Locating the strain along the line at right angles to a shortest lattice vector under uniaxial stress that yields a desired mean nearest-neighbour distance for CdCl2 (single layer)

This section locates the strain along the line at right angles to a shortest lattice vector under uniaxial stress at which the calculated mean nearest-neighbour distance of CdCl2 (single layer) equals 2.622 Å, within 0.001 Å. All runs use PBEsol in VASP. Only the settings 0, +1, +2 and +3 % are admissible for the calculations.

We start at 0 % and obtain 2.630 Å. The first run used a setting at one end of the available range and gave a value above the target, so only settings on one side remain. The next run, at +1 %, gives 2.628 Å. The result moved toward the target without reaching it. A run further on, at +2 %, returns 2.625 Å. Drawing a straight line through the last two results points to about +3.0 %. The run at +3 %, closest to this, gives 2.622 Å. The result is close enough to the target of 2.622 Å, so no further runs are needed.

The table below summarizes every run in chronological order.

| strain (%) | mean nearest-neighbour distance (Å) |
|---|---|
| 0 | 2.630 |
| 1 | 2.628 |
| 2 | 2.625 |
| 3 | 2.622 |